Screening crystals of space group R3m that contain germanium for a target density

Goal: find which of 12 crystals of space group R3m that contain germanium has a density of 7.7 g/cm³, within 0.1 g/cm³. The density is calculated for one candidate at a time with PBE in GPAW. The mean atomic mass is already known for every candidate and is listed below.

```json
[
  {"candidate": "GeTe", "mean atomic mass (u)": 100.11},
  {"candidate": "ZrGe2N4", "mean atomic mass (u)": 41.79},
  {"candidate": "Hf2GeSn", "mean atomic mass (u)": 137.08},
  {"candidate": "MgSiGe", "mean atomic mass (u)": 41.67},
  {"candidate": "GeSnTe2", "mean atomic mass (u)": 111.63},
  {"candidate": "GeSe", "mean atomic mass (u)": 75.80},
  {"candidate": "GeSnPb2", "mean atomic mass (u)": 151.44},
  {"candidate": "Ge4SeS3", "mean atomic mass (u)": 58.21},
  {"candidate": "In2GeI3Cl3", "mean atomic mass (u)": 87.70},
  {"candidate": "SiGe2Sn", "mean atomic mass (u)": 73.01},
  {"candidate": "GeS", "mean atomic mass (u)": 52.34},
  {"candidate": "NbGe2B", "mean atomic mass (u)": 62.24}
]
```

In crystals of space group R3m that contain germanium, mean atomic mass is a useful guide, since earlier results mostly pair a higher mean atomic mass with a higher density.

First candidate: SiGe2Sn, with a density of 4.7 g/cm³. Since the value is too low, GeSnTe2 is tried next for its higher mean atomic mass of 111.63 u. It gives 6.1 g/cm³. That is below the target, so the next candidate should have a higher mean atomic mass: Hf2GeSn, whose mean atomic mass is 137.08 u. It gives 10.2 g/cm³. Search closed without a match. The results so far and the search rule put the wanted mean atomic mass between 111.63 u and 137.08 u, but no untried candidate falls in that range. Closest: GeSnTe2, at 6.1 g/cm³.